We wish to identify which of 8 crystals of space group Cc comes within 0.1 eV of a band gap of 1.3 eV. Each candidate is calculated separately in GPAW with PBEsol+D3(BJ). It should be mentioned that the crystal structures were taken from an earlier relaxation with r2SCAN. We already know the mean atomic mass of all candidates. It is listed below.

```
candidate  mean atomic mass (u)
GaAl3N4                   25.84
Mg2GeSnO6                 33.59
AlIn2P3                   58.26
MgZnSeS                   50.18
MgZn3O4                   35.56
Al3GaSb4                  79.71
Cu2SiSe3                  65.35
CuGe2As3                  72.26
```

It helps to know a trend seen in earlier results for crystals of space group Cc: a higher mean atomic mass usually comes with a smaller band gap. We rely on this trend when picking candidates.

1. A first calculation is made for GaAl3N4. The result is 3.2 eV.
2. Since the value is too high, the next candidate should have a higher mean atomic mass. We take AlIn2P3 (58.26 u) and find 1.4 eV.

Since the value lies within the tolerance, this is the crystal we set out to find. In total the search required two runs.